Using MACE with MACE-MPA-0, the formation energy is calculated for one candidate at a time, to find which of 12 crystals of space group I-42m has a value of -3.02 eV/atom, within 0.10 eV/atom. From previous calculations, the mean nearest-neighbour distance is known for all of the candidates. These values are collected in the table.

| candidate | mean nearest-neighbour distance (Å) |
|---|---|
| KScTi2O6 | 2.0535 |
| LiHf2SbO6 | 2.1555 |
| KMg2InS4 | 2.5592 |
| NaLaZr2O6 | 2.2028 |
| CoAg2SnS4 | 2.3621 |
| LaScAl2O6 | 1.9898 |
| Zr2HfSnO8 | 2.0624 |
| KHf2SbO6 | 2.1880 |
| BaRu2PbO6 | 2.1548 |
| NaHf2SbO6 | 2.1665 |
| CaCu2SnSe4 | 2.5339 |
| ZnAu2SnSe4 | 2.5577 |

Among crystals of space group I-42m, a larger mean nearest-neighbour distance has mostly been found together with a higher formation energy in earlier results, so this helped decide which candidate to try next.

Starting with BaRu2PbO6, the formation energy comes out as -1.46 eV/atom. The result lies above the target, so LaScAl2O6 is tried next, as its mean nearest-neighbour distance is smaller (1.9898 Å). It gives -3.34 eV/atom. A linear estimate points to a mean nearest-neighbour distance of about 2.0179 Å. Among the remaining crystals, KScTi2O6 is closest (2.0535 Å). For it, -2.99 eV/atom is found. KScTi2O6 meets the target with -2.99 eV/atom, after three runs.